**Finding the pressure that gives InAgSO (P3m1) a chosen lattice parameter a**

At which pressure does the lattice parameter a of InAgSO (P3m1) come to 3.766 Å, within 0.004 Å? We determine this with PET-OMat-S in UPET. Only the settings 0, 1, 2 and 4 GPa are open to calculation.

A first calculation at 0 GPa gives 3.787 Å. The current result is too high. It is known that pressure usually shortens the lattice parameters. The search accordingly steps to 2 GPa, where the value becomes 3.744 Å. A linear estimate from the last two runs places the target near 1.0 GPa. We run at 1 GPa, the closest setting available, and obtain 3.764 Å. The result meets the target within the tolerance, and the search stops after three runs.